## Setting the lattice parameter a of Ti (bcc) by variation of pressure

Calculations (MACE-MPA-0, MACE) are used to find at which pressure the lattice parameter a of Ti (bcc) equals 3.1679 Å, to within 0.0070 Å. Calculations can be carried out at 0, 5, 10 and 20 GPa and at no other settings.

Run 1, at 10 GPa: 3.1517 Å.

Because pressure usually shortens the lattice parameters, and the value obtained so far is too low, the search was moved to 5 GPa. This run gave 3.1877 Å.

Neither 5 GPa nor 10 GPa gives a result within the tolerance, although the target of 3.1679 Å lies between their results and no setting exists between the two. Closest result: 3.1517 Å, for 10 GPa. The target would be reached at about 7.8 GPa on a straight line between the two results.